# The density of HfTi3WC5 (R3m) as a function of biaxial strain in the (0001) plane, and where it hits the target

This search concerns HfTi3WC5 (R3m): which biaxial strain in the (0001) plane gives a density of 8.94 g/cm³, within 0.01 g/cm³? Each run is a PBE calculation in VASP. Only the settings -1.5, -1, -0.5 and 0 % are available, so the search is limited to these values.

The search opens with a run at 0 %, which gives 8.79 g/cm³.

Because stretching a crystal usually lowers its density and the current value is too low, the next setting to try is -1 %. This yields 8.91 g/cm³.

The last step went the right way but not far enough, so we go further, to -1.5 %. It gives 8.98 g/cm³.

We end the search without a match. The neighbouring settings -1.5 % and -1 % bracket the target of 8.94 g/cm³, yet both miss the tolerance. -1 % comes closest, giving 8.91 g/cm³, and a linear estimate puts the target at about -1.21 %.